Here the question is which of 10 point defects in crystals that contain arsenic gives a substitution energy of 0.9 eV. A deviation of 0.1 eV is allowed. The substitution energy is calculated candidate by candidate, using PBE in VASP. The change in volume per atom of every candidate is known from earlier calculations. Here they are.

| candidate | crystal structure | defect | change in volume (%) |
|---|---|---|---|
| BaTi2As2O | P4/mmm | P-doped, cell of 24 atoms | 3.98 |
| Al4As3P | P-43m | Zn-doped, cell of 32 atoms | -0.08 |
| B2AsN | P-4m2 | S-doped, cell of 32 atoms | -1.15 |
| GaIn2As2P | P3m1 | Pb-doped, cell of 24 atoms | 1.92 |
| CaNi2As2 | I4/mmm | P-doped, cell of 25 atoms | -1.35 |
| Al2SbAs | P-4m2 | Ge-doped, cell of 32 atoms | 0.17 |
| Al3GaAsP3 | Pmm2 | Hg-doped, cell of 32 atoms | 1.26 |
| In4AsN3 | P-43m | Sn-doped, cell of 32 atoms | 4.66 |
| Al3AsN2 | Imm2 | S-doped, cell of 30 atoms | -0.57 |
| CaAl2InAs | P3m1 | Si-doped, cell of 30 atoms | -0.16 |

Among point defects in crystals that contain arsenic, a larger change in volume per atom mostly goes with a higher substitution energy. Earlier results show this. We use it to pick the next candidate.

The first candidate is Hg-doped Al3GaAsP3. Its substitution energy comes out at 2.0 eV. This lies above the target. A smaller change in volume per atom should help. Si-doped CaAl2InAs is taken next, with a change in volume per atom of -0.16 %. The result is 0.5 eV. Draw a straight line through the last two results. It reaches the target near a change in volume per atom of 0.22 %. The closest remaining candidate is Ge-doped Al2SbAs, with 0.17 %. Its result is 1.4 eV. The result is above the target. A crystal with a smaller change in volume per atom is needed. Zn-doped Al4As3P has a change in volume per atom of -0.08 %, and it gives 1.2 eV. In all, four runs were made. None of them gave the wanted crystal. By the rule that guided the search, its change in volume per atom should be between -0.16 % and -0.08 %. No untried candidate has a change in volume per atom in that range. The closest value, 1.2 eV, was found for Zn-doped Al4As3P.